One candidate at a time, the work function of 9 films that contain gallium is calculated with PBE in GPAW until one comes to 4.094 eV within 0.020 eV. The table sets out the mean nearest-neighbour distance of every candidate, as known from earlier calculations.

```
candidate	crystal structure	film	mean nearest-neighbour distance (Å)
MnGa(110)	P4/mmm	11.5 Å	2.6286
Al6GaSi(100)	–	13 Å, Si at the surface	2.7529
Ga3Co(100)	P4_2/mnm	15.7 Å	2.3766
AlGa(100)	Aem2	9.1 Å	2.6107
GaAs(11-20)	NiAs type	5.6 Å	2.5304
TaGa3(100)	I4/mmm	3.8 Å	2.6232
Ti2GaAs3(11-20)	P-6m2	5.4 Å	2.5111
Ti4AlGaSi2(010)	–	10 Å, Al at the surface	2.5517
GaSn(10-10)	NiAs type	15.3 Å	2.8162
```

Among films that contain gallium, a larger mean nearest-neighbour distance has mostly gone with a smaller work function in earlier results. The choice follows this. Starting with Ga3Co(100), the calculated work function is 4.487 eV. The last result is too high, so a crystal with a larger mean nearest-neighbour distance comes next: GaAs(11-20), at 2.5304 Å. It gives 5.065 eV. Against the rule of thumb, GaAs(11-20) lands further from the target. The mean nearest-neighbour distance alone does not decide the outcome, and the search goes on. As the value is above the target, GaSn(10-10) is chosen next for its larger mean nearest-neighbour distance of 2.8162 Å. It yields 4.087 eV. Close enough to 4.094 eV, so this crystal is the one looked for.